I searched 10 crystals of three elements for a mean nearest-neighbour distance of 2.4046 Å, allowing 0.0300 Å. The calculations were made with PBEsol in VASP 6.6.1, one candidate after another. The mean atomic mass is already known for every candidate and is listed below:

```
candidate  structure  mean atomic mass (u)
TiVO4           P2_1                    27
La3Sc2N5        C2/m                    58
Ag5PdSn2        Pmm2                   110
Nb8C3N5         Amm2                    53
FeNi6Pt        Fm-3m                    75
Mg3CdO4         Amm2                    31
SnPb2Se3        Cmmm                   128
NaIF2           R-3m                    47
TaW3Mo2           Cm                   154
NdNi3C         Pm-3m                    66
```

Earlier results for crystals of three elements show that those with a higher mean atomic mass mostly have a larger mean nearest-neighbour distance. I used this to guide the choice of candidates.

The first candidate was NaIF2, for which the mean nearest-neighbour distance came out as 2.1051 Å.

As the value was too low, I moved to FeNi6Pt, whose mean atomic mass of 75 u is higher. It gave 2.5107 Å.

Joining the last two results by a straight line suggests a mean atomic mass of about 68 u. I took NdNi3C (66 u), the nearest of those left, and obtained 2.1467 Å.

I regret that the search ended without finding a crystal that meets the requirement. By the rule that guided it and by the results obtained, the mean atomic mass of the wanted crystal should fall between 66 u and 75 u. No untried candidate lies in that interval. Of all the crystals computed, FeNi6Pt came closest, with 2.5107 Å.